# Finding a target bulk modulus among crystals that contain silicon

We search among 11 crystals that contain silicon for one whose bulk modulus equals 60.8 GPa to within 5.0 GPa. Each candidate is calculated in turn, using GFN1-xTB in tblite. Earlier calculations give the mean nearest-neighbour distance of each candidate, and these values are listed in the table below.

| candidate | mean nearest-neighbour distance (Å) |
|---|---|
| Si2PbN4 (Imma) | 1.8843 |
| Si3Sn (P3m1) | 2.4413 |
| Co3PtSi4 (Pm) | 2.3569 |
| Si5Ge3PbC3 (P3m1) | 2.1167 |
| Si10GeSnC8 (P1) | 1.8930 |
| Si2GeSn5 (Cm) | 2.6314 |
| SiSn3 (Fmm2) | 2.6071 |
| Si5PbN8 (Pm) | 1.7810 |
| HfSi4C5 (R3m) | 1.9520 |
| ZrSi4GeN8 (F-43m) | 1.9277 |
| Co6PdPtSi8 (R3) | 2.4029 |

The choice of candidates is guided by what earlier results show for crystals that contain silicon, namely that those with a larger mean nearest-neighbour distance mostly have a lower bulk modulus.

The search begins with Si5PbN8, which yields 144.9 GPa. Being above the target, the result points toward a larger mean nearest-neighbour distance, so we calculate Co3PtSi4 (2.3569 Å) and find 165.8 GPa. The result for Co3PtSi4 moved away from the target, against the rule of thumb, so the mean nearest-neighbour distance is clearly not all that counts. The search continues nonetheless. Because the last value is too high, the next candidate should have a larger mean nearest-neighbour distance. Si2GeSn5, at 2.6314 Å, is chosen and yields 59.2 GPa. This is within the tolerance around the target of 60.8 GPa, so the crystal sought has been found.